## Screening crystals of space group I-4m2 by effective electron mass

To find a crystal with an effective electron mass of 0.30 mₑ, within 0.04 mₑ, among 12 crystals of space group I-4m2, we calculate the effective electron mass of the candidates one by one, with r2SCAN in GPAW. The table below gives the band gap of the candidates, as found in earlier calculations.

| candidate | band gap (eV) |
|---|---|
| AlGa2As2N | 0.38 |
| B3AsP2 | 1.25 |
| LuTaSiGeO8 | 3.88 |
| KGaF4 | 6.16 |
| AlIn2As2P | 1.11 |
| CsNaPdI2Br4 | 0.57 |
| Sc2GeTe4 | 0.47 |
| YScIn2N4 | 1.58 |
| Sc2AsPO8 | 4.93 |
| CaZn2O3 | 1.89 |
| BaSrCu4O4 | 1.97 |
| Lu2TaNbO8 | 4.79 |

In earlier results for crystals of space group I-4m2, the band gap and the effective electron mass mostly rise together: a larger band gap tends to come with a larger effective electron mass. This informs which candidate we take.

We start with Lu2TaNbO8, which gives 1.05 mₑ. Since the value is too high, we pick a candidate with a smaller band gap. That is CaZn2O3, at 1.89 eV, which yields 0.29 mₑ. The search is complete after two runs, since this crystal meets the requirement.